## ZrB2 (P6/mmm): adjusting share of Zr replaced by V to reach a chosen bulk modulus

Goal: find the share of Zr replaced by V at which the bulk modulus of ZrB2 (P6/mmm) reaches 250 GPa, within 2 GPa. We run PBEsol calculations in Quantum ESPRESSO. The only settings we can calculate are 0, 33.3, 66.7 and 100 %.

At 100 % the calculation returns 300 GPa.

The value from the first run, at an end of the range, is too high. The search therefore continues on the remaining side with 66.7 %, and the result is 271 GPa.

Drawing a straight line through the last two points puts the target near 43 %. At 33.3 %, the nearest option, we obtain 257 GPa.

We continue in the same direction, to 0 %, since the last step falls short. Result: 250 GPa.

This is within the tolerance, so the search stops here.